Task: find the biaxial strain in the (100) plane that brings the volume per atom of CoNi2S4 (spinel) to 14.523 Å³ (tolerance 0.030 Å³). Method: PBE, program: GPAW. The calculations are restricted to the settings -2, -1, 0, +1 and +2 %.

The search begins at 0 %, where the value is 14.815 Å³. The current result is too high. It is known that stretching a crystal usually gives it more volume. The search therefore moves to -2 %, which yields 14.514 Å³.

The result lies within the tolerance, and the search stops here, after two runs. Interpolation between the runs gives about -1.94 % for exactly 14.523 Å³.